Locating a crystal with a specified density of states near the Fermi level among crystals of four elements

Among 12 crystals of four elements, we look for one whose density of states near the Fermi level lies within 0.02 states/eV per atom of 0.77 states/eV per atom. The calculations use FLEUR at the revPBE level, one candidate at a time. Structural relaxation was carried out separately, using LDA, before the properties were calculated. The candidates, with their known values of mean atomic mass, are as follows.

```
candidate          mean atomic mass (u)
TiRu2MoN2 (P4mm)                     62
Nb2W3C2N3 (Pm)                       80
MnRh3B2C2 (P-6m2)                    51
HfTaNb2N4 (P2/m)                     75
MnAu3B2C2 (P-6m2)                    86
Ni2AuPtSi2 (P3m1)                    94
ZrWSiN (R3m)                         79
Cu3Ag2AuSn2 (Pm)                    105
Ni2PdPtSi2 (P3m1)                    79
TiNi2PdSi4 (Pm)                      48
TiRu2WN2 (P4mm)                      77
ZrVSiN (R3m)                         46
```

For crystals of four elements, earlier calculations indicate that a lower density of states near the Fermi level mostly accompanies a higher mean atomic mass. The candidates are ranked accordingly.

1. The first candidate is ZrWSiN, with a calculated density of states near the Fermi level of 0.61 states/eV per atom.
2. As the value falls short of the target, a crystal with a lower mean atomic mass is chosen next. This is TiRu2MoN2, at 62 u, and the result is 0.77 states/eV per atom.

With this result inside the tolerance, the crystal sought has been found.